# Screening films with (110) faces for a target electron affinity

We searched among 8 films with (110) faces for one with an electron affinity of 2.39 eV, within 0.07 eV, calculating the electron affinity with PBEsol in GPAW for one candidate at a time.

The table below lists the band gap of each candidate, as known from earlier calculations.

<table>
<tr><th>candidate</th><th>crystal structure</th><th>film</th><th>band gap (eV)</th></tr>
<tr><td>NaAgO(110)</td><td>I4/mmm</td><td>6.6 Å</td><td>1.548</td></tr>
<tr><td>ScAlN2(110)</td><td>P4/mmm</td><td>12.9 Å</td><td>1.152</td></tr>
<tr><td>GaCuSe2(110)</td><td>I-42d</td><td>3.9 Å</td><td>1.880</td></tr>
<tr><td>KHS(110)</td><td>Pmc2_1</td><td>4.1 Å</td><td>2.976</td></tr>
<tr><td>KInS2(110)</td><td>I-42d</td><td>5.1 Å</td><td>2.787</td></tr>
<tr><td>Na2Li3I5(110)</td><td>–</td><td>10 Å, Na at the surface</td><td>3.225</td></tr>
<tr><td>AlAs(110)</td><td>zinc blende</td><td>4.0 Å</td><td>1.854</td></tr>
<tr><td>NaNO2(110)</td><td>Imm2</td><td>14.8 Å</td><td>2.388</td></tr>
</table>

Since earlier results for films with (110) faces show that a smaller electron affinity is mostly found where the band gap is larger, the search was directed accordingly. We began with Na2Li3I5(110), for which the calculation yields 1.86 eV. This is below the target, so we turned to a crystal with a smaller band gap, namely KInS2(110) (2.787 eV), which gives 2.35 eV. Its value matches the target of 2.39 eV within the tolerance, so this is the crystal that was sought.